Dependence of the transverse strain of WMoSe2S2 (P-6m2) on the strain along [1-100] under uniaxial stress and search for a target value

The question addressed here is which strain along [1-100] under uniaxial stress yields a transverse strain of 0.407 % for WMoSe2S2 (P-6m2), within 0.040 %. It is answered by LDA calculations in SIESTA. The set of settings for which runs are possible is limited to -2, -1, +1 and +2 %.

Starting at +1 %, the calculation yields -0.201 %. It is known that a crystal that is stretched in one direction usually shrinks across it. With the value so far too low, -1 % was therefore calculated next, giving 0.196 %. The straight line through the two latest values crosses the target at roughly -2.1 %. Accordingly, -2 % is chosen as the nearest available setting, and 0.397 % is obtained. This result meets the target within the tolerance. The search was accordingly concluded, three runs having been made in all.